Which of 13 crystals of space group P-3m1 has a formation energy of -0.49 eV/atom, within 0.10 eV/atom? We calculate the formation energy one candidate at a time with SevenNet-l3i5+D3(BJ) in SevenNet. We already have the mean atomic mass for each crystal, listed below.

```
candidate,mean atomic mass (u)
Mg2Al2Se5,55.3
Rb2PtC2,78.0
ScInCu2O4,43.9
ScAl2GaO6,26.5
Mg2SiO4,20.1
Rb2PtGe2,102.3
WTeS,114.5
GdY2N3,62.8
CdBr2,90.7
MgB2I8,96.5
AlGaIn2O6,42.2
Rb2PtSi2,84.4
SrCd2P2,74.9
```

We use a trend from earlier results for crystals of space group P-3m1: where the mean atomic mass is higher, the formation energy is mostly higher.

1. For CdBr2, the first candidate, the formation energy is -1.07 eV/atom.
2. That falls short. A higher mean atomic mass should help, so we take Rb2PtGe2 with 102.3 u. It yields 0.07 eV/atom.
3. A line through the last two points suggests a mean atomic mass of roughly 96.6 u. Among those left, MgB2I8 is closest at 96.5 u and gives -0.44 eV/atom.

That matches -0.49 eV/atom. The search ends after three runs.